**A target substitution energy among arsenic-doped crystals that contain silicon**

Let's find which of 15 arsenic-doped crystals that contain silicon reaches a substitution energy of -0.4 eV, within 0.1 eV. The substitution energy of each candidate comes from r2SCAN in the unnamed plane-wave code, one at a time.

Earlier calculations give us the distance to the site's neighbours for each candidate. They are collected here:

| candidate | crystal structure | defect | mean distance to neighbours (Å) |
|---|---|---|---|
| Sr3LaSi8 | R32 | As-doped, cell of 24 atoms | 2.56 |
| Hf3Si2 | P4/mbm | As-doped, cell of 30 atoms | 2.76 |
| SiSn | Cm | As-doped, cell of 32 atoms | 2.54 |
| Ba5Si3 | P4/ncc | As-doped, cell of 32 atoms | 2.51 |
| Zr5Si3 | P6_3/mcm | As-doped, cell of 32 atoms | 2.95 |
| W3MoSi8 | Cmmm | As-doped, cell of 36 atoms | 2.65 |
| NiSi | Pnma | As-doped, cell of 32 atoms | 2.46 |
| CdAg2SiS4 | Pmn2_1 | As-doped, cell of 32 atoms | 2.31 |
| Si2Ge7Sn | R3m | As-doped, cell of 30 atoms | 2.52 |
| YSi3 | I4/mmm | As-doped, cell of 32 atoms | 2.70 |
| Mo3Si5Ge | Fmm2 | As-doped, cell of 27 atoms | 2.66 |
| HfTi3Si8 | C222 | As-doped, cell of 36 atoms | 2.72 |
| Y2AlSi2 | Immm | As-doped, cell of 35 atoms | 2.66 |
| Si3GeC2 | Cmc2_1 | As-doped, cell of 24 atoms | 2.34 |
| CoNi2Si6 | Immm | As-doped, cell of 36 atoms | 2.35 |

Among arsenic-doped crystals that contain silicon, a larger distance to the site's neighbours has mostly gone with a lower substitution energy in earlier results, so we can use the distance to the site's neighbours as a guide. For the first run we take As-doped Y2AlSi2 and get -0.9 eV. We're under the target, so the next candidate should have a smaller distance to the site's neighbours. As-doped Sr3LaSi8 has 2.56 Å, and it comes out at -0.3 eV. This result falls within the tolerance, which makes this crystal the one being looked for.